For CrFeI4 (Cmmm), the biaxial strain in the (001) plane is adjusted until the calculated density lies within 0.01 g/cm³ of 5.91 g/cm³. All runs use PBEsol in VASP 6.6.1. The set of permitted settings is restricted to -2, -1, 0, +1 and +2 %.

A first calculation at 0 % returns 5.84 g/cm³. It is known that stretching a crystal usually lowers its density. With the present value too low, the next run uses -2 % and gives 5.98 g/cm³. A straight line through the last two runs reaches the target at about -1.0 %. The nearest available setting is -1 %, which gives 5.91 g/cm³. With this result the target of 5.91 g/cm³ is reached within the tolerance, and the search stops.

Every run from the preceding description appears in the table below, in sequence.

| strain (%) | density (g/cm³) |
|---|---|
| 0 | 5.84 |
| -2 | 5.98 |
| -1 | 5.91 |